# Screening crystals that contain potassium for a target band gap

This page tracks a search through 12 crystals that contain potassium for a band gap of 1.18 eV within 0.20 eV, with each candidate calculated separately in VASP at the HSE06 level. These calculations start from structures that had already been relaxed with PBE.

Each candidate's mean atomic mass is known in advance, as shown in the following table.

```
candidate,mean atomic mass (u)
Cs3KAg2Bi2 (Pm),134
K2CuBiI6 (Fm-3m),111
K3NaLi4S4 (P-43m),25
K3ZnHg2Sb3 (R32),105
KCuO (half-Heusler),40
KNiF3 (cubic perovskite),31
KPS3 (C2/m),33
Cs2K2Ag2BiSb (Pm),111
RbKCl2 (P4/mmm),49
K2PdAs2 (Cmcm),67
K3GaS3 (P2_1/c),40
Rb2KCrF6 (Fm-3m),38
```

To pick candidates, we rely on what earlier results for crystals that contain potassium show: those with a higher mean atomic mass mostly have a smaller band gap. A first calculation for Cs2K2Ag2BiSb gives a band gap of 1.43 eV. That is too high, so a crystal with a higher mean atomic mass is next: Cs3KAg2Bi2, whose mean atomic mass is 134 u. It gives 1.20 eV. Since the result agrees with the target value, 1.18 eV, within the tolerance, this is the crystal we wanted.